Calculations with PET-OMat-S in UPET are used to search 13 crystals of space group C2/m for one with a Young's modulus of 96.58 GPa, within 10.00 GPa. Only one candidate is calculated at a time.

The table below lists the volume per atom of the candidates, taken from earlier calculations.

```
candidate	volume per atom (Å³)
Co4NiSi10	12.838
Al8Sn3C3	17.977
Y2Sc3N5	12.855
TiV2WO8	11.148
Al8Si3C3	15.817
CaHfNi4Si4	14.353
W3MoSi8	13.652
Al2NiAg	14.618
La2MnSnO6	13.951
Al8Ge3C3	16.270
NbMo5N6	10.214
Co2NiPtGe8	16.055
Li2IrO3	13.228
```

Among crystals of space group C2/m, a larger volume per atom has mostly been found to go with a lower Young's modulus. The choice of candidates is guided accordingly. Al8Ge3C3 is calculated first. The result is 83.78 GPa. The value lies below the target. A candidate with a smaller volume per atom is therefore needed, and Co2NiPtGe8, with 16.055 Å³, is calculated, giving 75.17 GPa. Against expectation, Co2NiPtGe8 has taken the search further from the target. Thus the volume per atom alone does not decide the outcome, and further candidates must be tried. As the result is too low, Al8Si3C3 is taken next, its volume per atom of 15.817 Å³ being smaller. The calculation gives 87.67 GPa. The crystal sought has thus been found, after three runs.